Searching crystals of space group Cmmm for a target volume per atom

We look for a crystal among 12 crystals of space group Cmmm with a volume per atom of 10.207 Å³. A result within 0.300 Å³ counts. Each candidate is calculated on its own with PBEsol in Quantum ESPRESSO.

The following table lists the mean atomic mass of the candidates, which is already known.

| candidate | mean atomic mass (u) |
|---|---|
| MgSn3 | 95.1 |
| TiRuS4 | 46.2 |
| BaSrO4 | 48.2 |
| Ti3VO8 | 26.9 |
| TaGe | 126.8 |
| BaSrFe4P4 | 57.2 |
| TiSi | 38.0 |
| Al6Ni2CuPt3 | 77.3 |
| HfTi3O8 | 37.5 |
| Mn3Zn4Ni | 60.6 |
| TaMo3 | 117.2 |
| NbCrS4 | 45.5 |

Earlier results for crystals of space group Cmmm show a trend. Those with a higher mean atomic mass mostly have a larger volume per atom. I used this to choose the next candidate.

First we calculate TiSi. It gives 14.109 Å³. This is too high. So we pick a crystal with a lower mean atomic mass: Ti3VO8, with 26.9 u. It gives 10.168 Å³. This result is within the tolerance, so the search is over. This is the crystal we wanted.